Searching crystals of space group Cm that contain selenium for a target Young's modulus

To find a Young's modulus of 38.75 GPa within 1.00 GPa among 8 crystals of space group Cm that contain selenium, the candidates are calculated one by one with PBE+D3(BJ) in VASP 6.6.1. Earlier calculations give the formation energy of each candidate, listed in the following table.

| candidate | formation energy (eV/atom) |
|---|---|
| ZrHf2TeSeS4 | -1.4706 |
| Ga4Te2SeS | -0.4475 |
| NbSeSBr2 | -0.9498 |
| ZrHf2Se3S3 | -1.5093 |
| Zr2HfSe5S | -1.3956 |
| In4Te2SeS | -0.3848 |
| Sn4Se5S3 | -0.4181 |
| HgSnSe2 | -0.2524 |

For crystals of space group Cm that contain selenium, earlier results indicate that the formation energy and the Young's modulus mostly move in opposite directions: a higher formation energy tends to accompany a smaller value of Young's modulus. The choice of candidates follows this.

The first candidate is Sn4Se5S3, with a Young's modulus of 52.06 GPa.

The result lies above the target. The search therefore moves to HgSnSe2, whose formation energy is higher at -0.2524 eV/atom, and obtains 38.93 GPa.

This crystal fulfils the condition, which concludes the search.